Calculations with PBEsol, carried out in CP2K, were used to determine the thickness of a film with (110) faces at which the minimum direct gap of BN (zinc blende) equals 3.233 eV within 0.020 eV. Before the present calculations, each structure was relaxed with PBE. Calculations are available only at the following settings: 5.1, 7.7, 10.3 and 12.8 Å.

The search begins at 12.8 Å, where the result is 2.932 eV. A value that is too low at the outermost setting leaves only one direction open. This was the outcome of the first run, and the search continued with 10.3 Å, which gave 2.937 eV. Moving further in the same direction, the next run is made at 5.1 Å. It gives 3.240 eV. With 3.240 eV at 5.1 Å, the target of 3.233 eV is met. In total, three runs were required.

For reference, every run described above is collected in the table below, in chronological order.

| thickness (Å) | minimum direct gap (eV) |
|---|---|
| 12.8 | 2.932 |
| 10.3 | 2.937 |
| 5.1 | 3.240 |